## Which share of Ba replaced by Sr gives Ba3ZrTi2O9 (P-3m1) the right lattice parameter c

The question here is at which share of Ba replaced by Sr the lattice parameter c of Ba3ZrTi2O9 (P-3m1) reaches 6.9524 Å, within 0.0050 Å. We'll answer it with rigid-ion Morse calculations in LAMMPS 22 Jul 2025. We can only run it at 0, 33.3, 66.7 and 100 %, so those are the settings to pick from.

Starting at 100 %, we get 6.9334 Å. Too low on the first try, and that was at the end of the range, so there is nothing further in that direction. We go to 66.7 %, which comes out at 6.9554 Å. That lands inside the tolerance around the target of 6.9524 Å, so we stop. To hit 6.9524 Å exactly, interpolation between the runs suggests about 71.2 %.